This entry determines the pressure at which the minimum direct gap of Sn3Se4S2 (R3) reaches 0.926 eV, within 0.005 eV, using RPBE+D3(BJ) calculations in PySCF. Structural relaxation preceded these calculations and was done with PBE+D3(BJ). The data cover the settings 0, 0.5, 1, 1.5 and 2 GPa and no others.

The search begins at 1 GPa, with a result of 0.875 eV.

Since one run cannot show the direction, a second is made at 1.5 GPa after this low value. It returns 0.865 eV.

The last step went the wrong way, so the next run is on the other side, at 0.5 GPa. It gives 0.899 eV.

The last two runs, joined by a straight line, point to roughly -0.29 GPa. 0 GPa is the closest setting available and yields 0.926 eV.

The search is complete after four runs, since the result lies within the tolerance.